This section asks which thickness of a film with (111) faces gives K2S (antifluorite) a band gap of 1.87 eV, within 0.01 eV, and answers it with PBE calculations in GPAW 26.7.0. The crystal structures had been relaxed beforehand with r2SCAN. Calculations can be done at 4.2, 8.5, 12.7 and 17 Å and at no other setting.

The first value, obtained at 12.7 Å, is 1.93 eV. Too high as it stands, the result leaves the direction open, so a second run is made at 8.5 Å, giving 1.88 eV. The result lies close enough to 1.87 eV, so the search stops after two runs.